We calculate the mean nearest-neighbour distance of CoPdO2 (R-3m) with LDA in SIESTA at several values of the biaxial strain in the (0001) plane until it equals 1.8985 Å within 0.0007 Å. The calculations can be run at -1, 0, +1 and +2 % and at no other setting.

Start at 0 %, which gives 1.8941 Å.
Stretching a crystal usually moves its atoms apart. With the value too low, the search moves to +2 %, which gives 1.9032 Å.
A straight line through the last two runs reaches the target near +1.0 %. The nearest available setting, +1 %, gives 1.8985 Å.
This is within the tolerance of the target, so the search ends.